## Selection by band gap from crystals that contain tin

The task in this entry is to find, among 12 crystals that contain tin, one whose band gap is 0.92 eV within 0.10 eV. Each candidate is calculated separately with PBE+D3 in CP2K 2026.2. Each candidate's mean atomic mass is given below. These values are known before the search starts.

| candidate | structure | mean atomic mass (u) |
|---|---|---|
| Sn3Te2S4 | P3m1 | 82.2 |
| Ca4SnAs | I4mm | 59.0 |
| Sn3SeS5 | P3m1 | 66.2 |
| Si2GeSnO8 | P3 | 31.3 |
| SnSeS | P6_3mc | 76.6 |
| SiSnSe4 | P2 | 77.1 |
| ZnSn3O4 | Amm2 | 60.7 |
| Si2Ge3Sn2C | Pm | 65.4 |
| SnSiO4 | C2 | 35.1 |
| LaSn3 | Cu3Au type | 123.8 |
| LiAgSnAs2 | P-4m2 | 76.7 |
| Mg4SiSnO8 | F-43m | 26.6 |

The choice is guided by a trend seen earlier for crystals that contain tin. Where the mean atomic mass is higher, the band gap is mostly smaller.

Beginning with Sn3Te2S4, I get 0.00 eV.

Since the result lies below the target, I choose a candidate with a lower mean atomic mass. It is ZnSn3O4 (60.7 u), and the result is 0.92 eV.

The result 0.92 eV for ZnSn3O4 lies close enough to 0.92 eV, and I stop here, having made two runs.